Search among crystals of space group Pnma for a given band gap

A band gap of 4.0 eV, within 0.2 eV, is the target for a search among 13 crystals of space group Pnma. The calculations use r2SCAN in GPAW 26.7.0, one candidate after another.

Earlier calculations give the formation energy of each candidate:

```
candidate  formation energy (eV/atom)
TlPbI3                         -0.910
FeB2                           -0.112
Y2O3                           -3.799
ZnBiS                          -0.345
BaZrS3                         -2.162
CaF2                           -4.192
CsBaBr3                        -2.451
CuAsS                          -0.255
TiGe                           -0.636
CsKPO3F                        -2.551
PtGe                           -0.484
Ca2Ge                          -0.706
Al2SiO5                        -3.147
```

Among crystals of space group Pnma, a higher formation energy has mostly gone with a smaller band gap in earlier results, and the search uses this as a guide. Starting with CaF2, the result is 8.7 eV. This is too high, so the next candidate has a higher formation energy: BaZrS3, at -2.162 eV/atom. It gives 1.4 eV. A straight line through the two latest results gives about -2.885 eV/atom for the formation energy. The nearest candidate left, Al2SiO5 at -3.147 eV/atom, gives 6.0 eV. By a linear estimate, the target lies at a formation energy of about -2.719 eV/atom. The next candidate is CsKPO3F, nearest at -2.551 eV/atom, with a result of 5.5 eV. Since the value lies above the target, CsBaBr3 is chosen next for its higher formation energy of -2.451 eV/atom. It yields 5.0 eV. After five runs, no crystal has been found. The results and the guiding rule place the formation energy of the wanted crystal between -2.451 eV/atom and -2.162 eV/atom. None of the remaining candidates has a formation energy in this interval. The nearest value, 5.0 eV, belongs to CsBaBr3.